Tuning the minimum direct gap of In2SiGeO7 (Cm) through the shear strain between [001] and [010]

To find the shear strain between [001] and [010] at which In2SiGeO7 (Cm) attains a minimum direct gap of 2.52 eV, within 0.01 eV, we performed a series of PBEsol calculations with Quantum ESPRESSO. Since runs are possible only at 0, +2.25, +4.5 and +6.75 %, the answer is restricted to these values.

Starting at 0 %, we obtain 2.56 eV.

With the first run at the edge of the range giving too high a value, the search could continue in one direction only, and the run at +2.25 % then gave 2.54 eV.

From a linear estimate through the previous two runs, the target should lie at about +4.5 %. The closest setting that can be used is +4.5 %, and it gives 2.52 eV.

The result is thus within the tolerance, and the search concluded after three runs in total.